Goal for MnSb (NiAs type): find the thickness of a film with (10-10) faces that gives a net spin moment per atom of 1.660 μB, to within 0.006 μB. Runs are done in VASP 6.6.1 at the PBE level. The available settings are 3.5, 7.1, 10.6 and 14.2 Å, and no others can be run.

At 3.5 Å the result is 1.768 μB.

With the first run at the end of the range and the result too high, the search can only go one way. 10.6 Å comes next and gives 1.664 μB.

With 1.664 μB at 10.6 Å, the search ends.